I looked for the share of Ga replaced by In at which Ga3AsP2 (Cc) has a lattice parameter c of 6.810 Å, allowing 0.030 Å either way, and used r2SCAN+rVV10 in the unnamed plane-wave code for every run. The available settings are 0, 33.3, 66.7, 83.3 and 100 %. No runs are possible between or beyond these values.

The first run, at 66.7 %, gave 7.066 Å. The value is too high, and one run alone does not show the direction. A second run at 100 % gave 7.285 Å. The last two runs put the target at about 28 % on a straight line. At 33.3 %, the nearest available setting, I got 6.884 Å. That moved toward the target without reaching it. I continued to 0 % and got 6.740 Å. No setting met the tolerance. The target of 6.810 Å lies between the results for 0 % and 33.3 %, which are neighbouring settings, but neither result is close enough. The closer of the two is 0 %, at 6.740 Å. A straight line between the two results reaches the target at about 16 %.